### Finding a set band gap among crystals that contain gallium

This search covers 12 crystals that contain gallium. The target band gap is 1.10 eV, within 0.10 eV. Candidates are calculated one after the other with PBE+D3(BJ) in GPAW. These calculations start from structures relaxed with another method, PBEsol.

The candidates, with their known mean atomic mass:

| candidate | structure | mean atomic mass (u) |
|---|---|---|
| GaIn4Sb3P2 | Imm2 | 95.62 |
| Ga2SbAs | R3m | 84.03 |
| Ga2InSb2P | P3m1 | 88.13 |
| Ga2SbP | R3m | 73.05 |
| GaAlN2 | P2/m | 31.18 |
| AlGa2N3 | P3m1 | 34.74 |
| AlGa2N3 | Imm2 | 34.74 |
| GaAlAs2 | Cm | 61.64 |
| AlGaS3 | Cm | 38.58 |
| Ga3In2As5 | C2 | 81.34 |
| GaP | zinc blende | 50.35 |
| GaInAsP | Pmm2 | 72.61 |

The choice uses a trend seen before in crystals that contain gallium. Crystals of this kind with a higher mean atomic mass mostly have a smaller band gap. The first candidate, Ga3In2As5, gives 0.15 eV. Below the target. Next candidate: GaAlAs2, with a lower mean atomic mass of 61.64 u. Result: 1.12 eV. With 1.12 eV, GaAlAs2 meets the target. The search ends after two runs.